Setting the lattice parameter a of Li3Ni3AgO8 (R-3m) by means of the pressure

This section determines the pressure at which Li3Ni3AgO8 (R-3m) has a lattice parameter a of 5.7823 Å, to within 0.0070 Å, using PBEsol calculations in VASP 6.6.1. I could run the calculations only at the following settings: 0, 5, 10 and 15 GPa.

I began at 15 GPa, which gave 5.7042 Å. The last result was too low, and because pressure usually shortens the lattice parameters, the following run used 5 GPa. It returned 5.7859 Å. With this value inside the tolerance, I ended the search, having made two runs.